**Mean nearest-neighbour distance of CdHgSeS (R3m) as a function of pressure**

Which pressure gives CdHgSeS (R3m) a mean nearest-neighbour distance of 2.5421 Å, within 0.0030 Å? Runs with PBEsol in GPAW 26.7.0 settle it. The available settings are 0, 1, 2 and 4 GPa, and no others can be run.

Starting at 0 GPa gives 2.5699 Å. So far the result is too high. Because pressure usually brings the atoms closer together, the search moves to 2 GPa, which gives 2.5413 Å. That result is close enough to 2.5421 Å. The search stops after two runs. Interpolation puts the exact value of 2.5421 Å at about 1.94 GPa.